### Which biaxial strain in its plane brings GeSnSe4 (single layer) to the wanted minimum direct gap?

At which biaxial strain in its plane does the minimum direct gap of GeSnSe4 (single layer) come to 0.439 eV, within 0.010 eV? We run PBE calculations in CP2K to find out. We restrict the search to -2.4, -1.2, 0, +1.2 and +2.4 %, since the setup allows runs at these settings only.

Our first run uses -1.2 % and returns 0.373 eV.

Since the value is too low and one point gives no direction, we make a second run at -2.4 %. It yields 0.305 eV.

Drawing a straight line through the last two results, we expect the target at about 0.0 %. The closest setting we can use is 0 %, which gives 0.433 eV.

This falls within the tolerance, which completes the search in three runs.